In this exercise, the isotropic strain is varied until the volume per atom of Ag (fcc) equals 17.31 Å³ within 0.20 Å³. The values are calculated with PBEsol using the unnamed code. Calculations are available only at the following settings: -4.58, -3.66, 0, +1.24 and +3.79 %.

At 0 %, the initial run gives 16.66 Å³.

Because a stretched lattice has more volume per atom, a result that is too low tells us on which side of the current setting to look. The next run uses +1.24 % and yields 17.28 Å³.

The result therefore meets the target within the tolerance. In total, two runs were needed.